For TaVO5 (Cmmm), the pressure is varied until the lattice parameter a equals 7.2646 Å within 0.0020 Å. All runs use PBEsol in SIESTA 5.4.2. Runs can be performed at the following settings only: 0, 1.5, 3, 4.5 and 6 GPa.

The first run is made at 0 GPa. Result: 7.2922 Å. The value so far is too high. Since pressure usually shortens the lattice parameters, 1.5 GPa was run next. It gave 7.2816 Å. A straight line through the last two runs reaches the target at about 3.9 GPa. The nearest available setting, 4.5 GPa, gives 7.2643 Å. This is within the tolerance of the target, and the search ends.